The question is this. At what biaxial strain in the (001) plane does the in-plane stress of NbFePb2O6 (P4/mmm) reach 5.552 GPa, within 0.600 GPa? We answer it with PBE calculations in VASP 6.6.1. Calculations can be run at -2.4, -1.2, +1.2 and +2.4 %, and at no other setting.

We start at -1.2 %. The result is -3.332 GPa. The result so far is too low. Physics gives a guide here: more stretching needs more tensile stress. Following it, we choose +1.2 % and obtain 3.110 GPa. A linear estimate from the last two points puts the target near +2.1 %. We run at +2.4 %, the closest setting on offer, and get 5.748 GPa. This meets the target of 5.552 GPa. We stop here.